Crystals of space group Pm that contain sulfur screened for mean nearest-neighbour distance

Target: a mean nearest-neighbour distance of 2.60 Å, within 0.02 Å. Candidates: 12 crystals of space group Pm that contain sulfur. Method: PET-MAD-S 1.6+D3(BJ) in UPET, one candidate per run. Known values of the mean atomic mass for all candidates are given in the following table.

```
candidate    mean atomic mass (u)
Cd3HgSeS3                      89
Mg4TeSeS2                      46
In4Se3S                        91
ZrPtSe2S2                      85
Mo4Te2Se3S3                    81
WMoSe2S2                       84
W3MoSe6S2                      99
Bi2Sb2Te5S                    133
In4Te2SeS                     103
ZnCd3SeS3                      72
NbReMo2S8                      61
Bi4Te3Se2S                    141
```

For crystals of space group Pm that contain sulfur, earlier results indicate that a higher mean atomic mass mostly goes with a larger mean nearest-neighbour distance. The next candidate is chosen on this basis. Starting with In4Te2SeS, the result is 2.70 Å. Above target. Next is Cd3HgSeS3, with a lower mean atomic mass (89 u). Result: 2.55 Å. From a straight line through the two most recent results, the target lies at a mean atomic mass of about 94 u. The next run is therefore In4Se3S (mean atomic mass 91 u), giving 2.60 Å. The result matches the target, which identifies this crystal as the one sought and ends the search.